Which of 13 crystals of space group P-62m has a volume per atom of 31.35 Å³, within 1.00 Å³? The candidates were calculated one at a time with PBE in VASP to answer this.

Each candidate's mean atomic mass, available before the search, appears in the table below.

```
candidate	mean atomic mass (u)
HfH8	20.7
Ti6Ge	51.4
TiSe3	71.2
Al4B3P	21.4
Mg2ZnO3	27.0
NdTl2P3	107.7
Cd4Se	105.7
Mg3Zr2CuSi3	44.8
InSe5	84.9
Be5Ir	39.5
BaSr2S3	68.1
Dy2Be3O	61.3
Ho2Sb2N	117.5
```

Among crystals of space group P-62m, a higher mean atomic mass has mostly gone along with a larger volume per atom in earlier results, which served as a guide in this search.

For Be5Ir, the first candidate, the calculated volume per atom is 9.02 Å³. To raise the value, the search moves to a higher mean atomic mass and takes NdTl2P3 (107.7 u), which gives 30.70 Å³. That matches 31.35 Å³ within the tolerance, so this crystal is the one being looked for.